The question here is which pressure brings the mean nearest-neighbour distance of Ni6Si2Ge (P-6) to 2.2981 Å, within 0.0020 Å. We answer it with PBEsol calculations in the unnamed code. Results can be obtained for 0, 5, 10, 15 and 20 GPa and nothing in between.

The search opens at 0 GPa, with a result of 2.3238 Å. Physics gives a clear hint here, since pressure usually brings the atoms closer together. As the value so far is too high, the next step is 5 GPa, which yields 2.3149 Å. The linear estimate from the last two runs is about 14.4 GPa. The nearest setting to that is 15 GPa, and the run there gives 2.2982 Å. With this result inside the tolerance, the search is complete after three runs.